Which of these 9 crystals of space group Pmn2_1 reaches an estimated Vickers hardness of 4.4 GPa within 0.5 GPa? Running them in turn with PET-OMat-S in UPET 0.3.1. Volume per atom of the candidates, from earlier calculations:

```
candidate	volume per atom (Å³)
GaBPN	11.90
In2SbAs	32.94
Al2SbAs	26.68
AlGaPN	15.65
GaAlN2	11.18
GaAlAs2	23.67
GaAlSb2	30.14
Ga2SbAs	26.78
AlInAs2	26.33
```

We pick using a trend seen before in crystals of space group Pmn2_1. Those with a larger volume per atom mostly have a lower estimated Vickers hardness. The trend is not assumed beyond crystals of space group Pmn2_1. Began with Ga2SbAs, which gives 5.0 GPa. Over target, so larger volume per atom next. Candidate GaAlSb2, volume per atom 30.14 Å³. Result: 4.2 GPa. This crystal is the one we wanted. Search done after two runs.